We want the volume per atom of ZrNi5 (F-43m) to be 12.32 Å³, give or take 0.02 Å³. The setting we change is the biaxial strain in the (111) plane. Each run is an EAM calculation in LAMMPS. The calculations can be done at -1.2, 0, +1.2 and +2.4 %. No other settings are available.

The first try is at 0 %, and it gives 12.15 Å³. With the value too low, we look to what we know: stretching a crystal usually gives it more volume. This points to +2.4 %, which gives 12.48 Å³. Draw a straight line through the last two results. It hits the target near +1.2 %. We run at +1.2 %, the closest setting we have, and get 12.32 Å³. That falls within the tolerance. We are done after three runs.